Task: find the biaxial strain in the (110) plane at which the strain normal to the plane of CdTe (zinc blende) reaches -0.452 %, within 0.090 %. We answer this with PBEsol calculations in VASP. The available settings are -1, -0.5, +0.5 and +1 %. No other values can be used.

The search starts at +1 %, with a result of -0.920 %. With -0.5 % we get 0.478 %. We chose this setting because the last value was too low and a crystal that is stretched in a plane usually gets thinner across it.

A straight line through the last two points crosses the target near +0.50 %. The closest setting we can run is +0.5 %. It gives -0.468 %. This is within the tolerance, so the search ends.